Locating a crystal of required band gap among crystals of space group R3

Among 11 crystals of space group R3 we look for a crystal whose band gap is 4.1 eV to within 0.1 eV. Each candidate is calculated separately with SCAN, using VASP. The table below gives the volume per atom of every candidate, taken from earlier calculations.

| candidate | volume per atom (Å³) |
|---|---|
| MgHfZnSnO6 | 11.218 |
| Sc3BiO6 | 12.655 |
| LiTaNbHO6 | 9.708 |
| Li2SbAsO6 | 10.328 |
| Y2AlInO6 | 12.290 |
| Li2TaNbO6 | 11.158 |
| Sc2AlInO6 | 11.005 |
| Si13Sn | 20.836 |
| NaLiTa2O6 | 11.231 |
| Sc2AlBiO6 | 11.538 |
| YAl3O6 | 9.535 |

For crystals of space group R3, earlier results suggest that a larger volume per atom usually comes with a smaller band gap, so the choice follows that trend.

First, Sc2AlInO6 is calculated, with a band gap of 4.5 eV. A candidate with a larger volume per atom should bring the value down. The next one is Y2AlInO6, whose volume per atom is 12.290 Å³, and it gives 4.1 eV. This crystal is the one sought, and the search ends.